Finding the strain along [010] under uniaxial stress that gives TaNbO5 (P2_1/m) a chosen band gap

In this part I wanted to find out at which strain along [010] under uniaxial stress the band gap of TaNbO5 (P2_1/m) reaches 2.10 eV, within 0.01 eV. To answer this I ran calculations with PBEsol in VASP. Runs were possible only at -3.6, -2.4, -1.2 and 0 %, so I had to choose from these values.

I started at 0 % and got 2.08 eV. Since I had started at one end of the range and the result was too low, I could only move in one direction. I chose -1.2 % next, and it gave 2.14 eV. Neither -1.2 % nor 0 % gives a result within the tolerance of the target, although the target of 2.10 eV lies between their results and the two settings are neighbours. The best I could get was 2.08 eV with 0 %. A straight line between the two results reaches the target at roughly -0.4 %.